The goal is a density of 10.306 g/cm³ for ZrO2 (P2_1/c), with a tolerance of 0.300 g/cm³, and the setting we vary is the share of Zr replaced by W. Each run is an r2SCAN calculation in the unnamed plane-wave code. The set of possible runs is limited to 0, 25, 50, 75 and 100 %.

Starting at 0 %, the result is 5.778 g/cm³. So the opening run was at the edge of the range, and it gave too low a value. There is no room to go further out, which means every remaining candidate is on one side. We take 25 % next and get 7.087 g/cm³.

A linear estimate from the last two points puts the target near 86 %. So we go to 75 %, the closest available setting, and get 10.103 g/cm³. That meets the target of 10.306 g/cm³ within the tolerance. The search took three runs in total.

Putting it all together, this table shows each run in the sequence we did them.

```
share replaced (%)  density (g/cm³)
0                             5.778
25                            7.087
75                           10.103
```